Finding a crystal with the right effective electron mass among crystals that contain silicon

Which of these 9 crystals that contain silicon has an effective electron mass of 0.31 mₑ, give or take 0.03 mₑ? We go through them one by one, computing the effective electron mass with PBE in SIESTA. Each candidate's band gap is already known from earlier calculations, and the table below lists them:

| candidate | structure | band gap (eV) |
|---|---|---|
| Mg3ZnSi2Ge2N8 | P1 | 2.9 |
| Sc2SiO5 | Cmc2_1 | 3.9 |
| K2SiO3 | Cmc2_1 | 3.9 |
| ZrSiGeO6 | P2 | 4.3 |
| Mg3CdSi2Ge2N8 | P1 | 2.3 |
| SiCO4 | F-43m | 5.8 |
| NaLiSiH6 | F-43m | 1.4 |
| Si3CO8 | Fmm2 | 5.7 |
| Si4SnC5 | Cm | 1.0 |

Among earlier results for crystals that contain silicon, those with a larger band gap mostly have a larger effective electron mass, so that is what guides the choice here.

The first candidate is ZrSiGeO6, with an effective electron mass of 0.91 mₑ. The value lies above the target. A crystal with a smaller band gap should help, so NaLiSiH6 (1.4 eV) is next, giving 0.47 mₑ. The result is too high, so a crystal with a smaller band gap comes next: Si4SnC5, with a band gap of 1.0 eV. It gives 0.30 mₑ. That settles it: this crystal is the one we were looking for.